Exercise: screening crystals of space group P-4m2 by bulk modulus

Problem: among 15 crystals of space group P-4m2, find one with a bulk modulus within 6.0 GPa of 90.4 GPa. Method: MACE-MPA-0, in MACE 0.3.16, calculating one candidate after another.

Before the search, we gather the volume per atom of each candidate from earlier calculations into a table.

```
candidate   volume per atom (Å³)
Fe2Co3Ni3                 11.251
Nb2AsPO10                 13.336
AlInP2                    23.486
Al2Ga2Sb3P                27.409
Ga6BiSbAs4                26.148
AlIn2AuSb4                32.856
Si3Sn                     23.977
FeCo3Cu3W                 11.823
WGeC2                     12.418
HfFeNi                    14.057
Mn2Co3Pt3                 13.498
Mn2Co3Ni3                 11.403
RbScZnN2                  19.527
Mn2Co3Pd3                 13.480
TiCo3Rh3Mo                13.214
```

For crystals of space group P-4m2, earlier results suggest that the bulk modulus tends to be lower when the volume per atom is larger. We let this guide the search.

Starting with WGeC2, we find a bulk modulus of 205.6 GPa.

This is too high, so we turn to a crystal with a larger volume per atom: Si3Sn, with 23.977 Å³. It gives 74.2 GPa.

A straight line through the last two results puts the target at a volume per atom of about 22.552 Å³. Of the remaining crystals, AlInP2 comes nearest (23.486 Å³), and it gives 86.9 GPa.

That matches the target of 90.4 GPa, and the search is complete.